V2O3 (R-3c): mean nearest-neighbour distance controlled by pressure

A series of r2SCAN calculations with VASP was used to identify the pressure at which the mean nearest-neighbour distance of V2O3 (R-3c) comes to 1.964 Å, within 0.001 Å. Calculations are available only at the following settings: 0, 3, 6 and 9 GPa.

The search started at 0 GPa with a result of 1.974 Å.
It is known that pressure usually brings the atoms closer together. As the value so far was too high, the search moved to 3 GPa, where the result was 1.964 Å.
The tolerance is thus satisfied, and the search terminates after two runs.